This search covers 14 crystals of space group R3 that contain oxygen. The goal is a transverse speed of sound of 2.88 km/s, within 0.10 km/s. Each candidate is calculated in turn with r2SCAN in the unnamed code. The mean atomic masses of all candidates are known in advance. They are shown below.

```json
[
  {"candidate": "ScAl3O6", "mean atomic mass (u)": 22},
  {"candidate": "ScAlGa2O6", "mean atomic mass (u)": 31},
  {"candidate": "NaLiNb2O6", "mean atomic mass (u)": 31},
  {"candidate": "La4Y2O9", "mean atomic mass (u)": 58},
  {"candidate": "Mg2SiGeO6", "mean atomic mass (u)": 25},
  {"candidate": "HfZn2SiO6", "mean atomic mass (u)": 43},
  {"candidate": "Mg2SiSnO6", "mean atomic mass (u)": 29},
  {"candidate": "Al3GaO6", "mean atomic mass (u)": 25},
  {"candidate": "Li2TaNbO6", "mean atomic mass (u)": 38},
  {"candidate": "Sc2AlInO6", "mean atomic mass (u)": 33},
  {"candidate": "AlGaIn2O6", "mean atomic mass (u)": 42},
  {"candidate": "MgHf2ZnO6", "mean atomic mass (u)": 54},
  {"candidate": "ScAl2GaO6", "mean atomic mass (u)": 26},
  {"candidate": "MgZnSi2O6", "mean atomic mass (u)": 24}
]
```

Candidates are chosen with one trend in mind. In earlier results for crystals of space group R3 that contain oxygen, those with a higher mean atomic mass mostly show a lower transverse speed of sound.

The first candidate is La4Y2O9. Its transverse speed of sound comes out as 2.44 km/s. This lies below the target. Next is MgHf2ZnO6, whose mean atomic mass is lower, at 54 u. Its result is 2.90 km/s. This matches the target of 2.88 km/s within the tolerance. The search ends with this crystal.